Searching films that contain aluminium for a target band gap

This record asks which of 16 films that contain aluminium has a band gap of 0.756 eV, to within 0.100 eV. The band gap is calculated for one candidate at a time with r2SCAN in VASP 6.6.1. The table below lists the mean nearest-neighbour distance of each candidate, taken from earlier calculations.

| candidate | crystal structure | film | mean nearest-neighbour distance (Å) |
|---|---|---|---|
| ScAl3N4(11-20) | P3m1 | 4.8 Å | 1.86 |
| AlB2(11-20) | P6/mmm | 7.5 Å | 1.90 |
| AlGa2P3(100) | C2 | 5.8 Å | 2.33 |
| AlGa4Sb5(100) | Imm2 | 8.8 Å | 2.65 |
| Al3As2P(010) | Imm2 | 11.9 Å | 2.39 |
| AlInAs2(11-20) | R3m | 6.3 Å | 2.49 |
| Al2Ru(100) | I4/mmm | 6.2 Å | 2.52 |
| NbAlCo2(110) | P4/mmm | 7.8 Å | 2.48 |
| Al4GeO8(001) | C2/m | 22.7 Å | 1.79 |
| Al2InAs3(11-20) | P3m1 | 8.2 Å | 2.46 |
| AlInO3(11-20) | R3c | 5.2 Å | 1.91 |
| Al3Cu(111) | Cu3Au type | 4.5 Å | 2.71 |
| Al2RhIr(110) | P4/mmm | 10.5 Å | 2.54 |
| Al3Ga2Sb5(100) | Imm2 | 6.5 Å | 2.66 |
| NaAlGe(100) | P4/nmm | 10.4 Å | 2.74 |
| LaScAl2O6(100) | Imm2 | 8.0 Å | 1.94 |

Among films that contain aluminium, a larger mean nearest-neighbour distance has mostly gone with a smaller band gap in earlier results. The search used this as a guide.

A first calculation for LaScAl2O6(100) returns 3.660 eV. The value is above the target, so NaAlGe(100) is chosen for its larger mean nearest-neighbour distance of 2.74 Å. Its result is 0.000 eV. Draw a straight line through the last two results. It reaches the target near a mean nearest-neighbour distance of 2.57 Å. The closest remaining candidate is Al2RhIr(110) (2.54 Å), and it gives 0.000 eV. To bring the value up, a candidate with a smaller mean nearest-neighbour distance is needed. AlGa2P3(100), whose mean nearest-neighbour distance is 2.33 Å, gives 0.785 eV. That matches 0.756 eV closely enough, so the search stops after four runs.